**Worked problem: a target transverse speed of sound among crystals of space group P-4m2 that contain phosphorus**

From 9 crystals of space group P-4m2 that contain phosphorus, find one with a transverse speed of sound of 2.2 km/s, to within 0.1 km/s. Candidates are calculated singly with MACE-MPA-0 in MACE 0.3.16.

For all candidates, the mean atomic mass is given below:

```
candidate	mean atomic mass (u)
Ga2AsP	61
Al3BP2N2	23
B2AsP	32
Al3CuP2Te2	58
Al2AsP	40
Al3CuP2S2	34
ZnSiP2	39
GaInP2	62
In2AsP	84
```

Among crystals of space group P-4m2 that contain phosphorus, a higher mean atomic mass has mostly gone with a lower transverse speed of sound in earlier results, so the search uses this as a guide.

The first candidate is GaInP2, with a transverse speed of sound of 2.9 km/s.

To bring the value down, In2AsP is taken next, since its mean atomic mass is higher (84 u). The result is 2.2 km/s.

This is the crystal that was looked for, so the search ends here.